**A crystal with a set electron affinity among films with (11-20) faces**

Which of 14 films with (11-20) faces has an electron affinity of 5.2 eV, within 0.1 eV? Electron affinity is calculated one candidate at a time with PBE+D3(BJ) in CP2K. Structures were relaxed beforehand with PBEsol.

The table gives the band gap of each candidate, taken from earlier calculations.

| candidate | crystal structure | film | band gap (eV) |
|---|---|---|---|
| AlBN2(11-20) | P3m1 | 7.1 Å | 2.4 |
| ZnGaTlO4(11-20) | R3m | 5.1 Å | 0.7 |
| AlGaO3(11-20) | R3c | 7.3 Å | 2.3 |
| Zn3HgS4(11-20) | P3m1 | 7.7 Å | 1.9 |
| GaIn2As3(11-20) | P3m1 | 6.3 Å | 0.4 |
| GaIn2N3(11-20) | P3m1 | 6.8 Å | 0.8 |
| Zn2SeS(11-20) | R3m | 5.8 Å | 2.2 |
| Mg2AsI(11-20) | R3m | 11.0 Å | 1.3 |
| MgZn2O3(11-20) | P3m1 | 4.8 Å | 2.0 |
| Cd2HgSeS2(11-20) | P3m1 | 6.3 Å | 1.4 |
| MgZnO2(11-20) | – | 8 Å, Zn at the surface | 2.0 |
| Mg5Zn3Hg2O10(11-20) | – | 8 Å, Hg at the surface | 1.7 |
| Al4InP5(11-20) | R3m | 7.8 Å | 1.4 |
| ZnS(11-20) | wurtzite | 11.3 Å | 2.6 |

The choice is guided by earlier results for films with (11-20) faces: where the band gap is larger, the electron affinity is mostly smaller.

1. Start with Zn2SeS(11-20). Its electron affinity is 3.6 eV.
2. That is too low, so the next candidate has a smaller band gap: ZnGaTlO4(11-20), with 0.7 eV. It gives 5.2 eV.

That meets the target. The search ends with this crystal after two runs.